Finding the pressure that gives Sc2TiInO6 (R3) a target lattice parameter a

We look for the pressure at which Sc2TiInO6 (R3) has a lattice parameter a of 5.2935 Å, within 0.0020 Å, and run r2SCAN calculations in VASP to find it. The data set contains runs at 0, 2, 4 and 6 GPa only.

The search begins at 0 GPa, which gives 5.3353 Å. Because the value is too high and pressure usually shortens the lattice parameters, the search chooses 4 GPa next. That run returns 5.3068 Å. From a linear estimate through the last two points, the target lies near 5.9 GPa. We take 6 GPa, the nearest setting, and get 5.2935 Å. The target, 5.2935 Å, is reached within the tolerance, and the search stops.

The table below lists every run described above, in the order we made them.

| pressure (GPa) | a (Å) |
|---|---|
| 0 | 5.3353 |
| 4 | 5.3068 |
| 6 | 5.2935 |